For Ga5InAsP5 (P3m1), the strain along [0001] under uniaxial stress is sought at which a band gap of 0.73 eV is obtained, with a tolerance of 0.01 eV. All runs were carried out with revPBE in GPAW 26.7.0. Runs can be carried out at -1, 0, +1 and +2 % and at no other settings.

At 0 %, a value of 0.65 eV is obtained. With the value too low and the direction of change not yet known, a second setting, +2 %, is tried. This gives 0.48 eV. The last two runs define a straight line that meets the target near -0.9 %. The closest setting that can be used is -1 %, which gives 0.73 eV. The result therefore agrees with the target of 0.73 eV within the tolerance, so no further runs were made. In total, three runs were required.